Which of 10 crystals of space group Pc that contain oxygen has a formation energy of -3.445 eV/atom, within 0.040 eV/atom? To find out, the formation energy is calculated with PBE in the unnamed plane-wave code, one candidate at a time. Each candidate's mean nearest-neighbour distance has been calculated before. The values are as follows.

| candidate | mean nearest-neighbour distance (Å) |
|---|---|
| TaSbP4O10 | 1.67 |
| Ba4FeNiO8 | 2.04 |
| TiVO4 | 1.85 |
| TaAsP4O10 | 1.66 |
| TaBiP4O10 | 1.68 |
| ZrWO4 | 2.06 |
| HfWO4 | 2.06 |
| ZrHfO4 | 2.09 |
| AlGaSiO5 | 1.73 |
| AlGaGeO5 | 1.81 |

The search is guided by earlier results for crystals of space group Pc that contain oxygen, in which a larger mean nearest-neighbour distance usually came with a lower formation energy. For TiVO4, the first candidate, the result is -2.661 eV/atom. Since the result is too high, the search turns to ZrHfO4, whose mean nearest-neighbour distance is larger at 2.09 Å. Its result is -3.441 eV/atom. That matches the target of -3.445 eV/atom within the tolerance, so the search ends with this crystal.